To find which of 12 crystals of space group I4/mmm that contain oxygen has a density within 0.2 g/cm³ of 8.2 g/cm³, I calculated the candidates in turn with PBE, using SIESTA. I already had the mean atomic mass for all of them:

| candidate | mean atomic mass (u) |
|---|---|
| Hf2Pb3O7 | 90.9 |
| Ti2Pb3O7 | 69.1 |
| CaLa2Cu2O6 | 49.2 |
| Mg2SiO4 | 20.1 |
| RuPb2O4 | 82.8 |
| Si2P2O | 26.8 |
| Li3TaO4 | 33.2 |
| Sc2SeO2 | 40.2 |
| BaLa2Cu2O6 | 58.0 |
| SrLa2Cu2O6 | 53.5 |
| Mg2CdO3 | 34.8 |
| InCd2PO2 | 67.1 |

Among crystals of space group I4/mmm that contain oxygen, a higher mean atomic mass has mostly gone with a higher density in earlier results. I let that steer which candidate to try.

The first crystal I calculated was Si2P2O, which gave 2.3 g/cm³. As the last result was too low, the search moved to a higher mean atomic mass and took RuPb2O4 (82.8 u), giving 9.5 g/cm³. From a linear estimate based on the last two results, the target should be near a mean atomic mass of 72.7 u. The closest remaining candidate is Ti2Pb3O7, at 69.1 u, which gave 8.3 g/cm³. So this is the crystal I was looking for, and I stopped after three runs.